At what strain along [100] under uniaxial stress does the band gap of SnSiO4 (P2_1/c) come to 2.10 eV, within 0.01 eV? To find out, calculations were run with TPSS in VASP. Calculations are available only at the settings -1, 0, +1 and +2 %.

The initial run is made at 0 % and gives 2.15 eV.

This is too high. A single run does not show which way the setting should move, so a second run is made at +2 %. It gives 2.05 eV.

A straight line through the last two runs reaches the target at about +1.0 %. The nearest available setting is +1 %, which gives 2.10 eV.

The result falls within the tolerance, which ends the search after three runs.

The following table summarizes every run in the order in which it was performed.

```
strain (%),band gap (eV)
0,2.15
2,2.05
1,2.10
```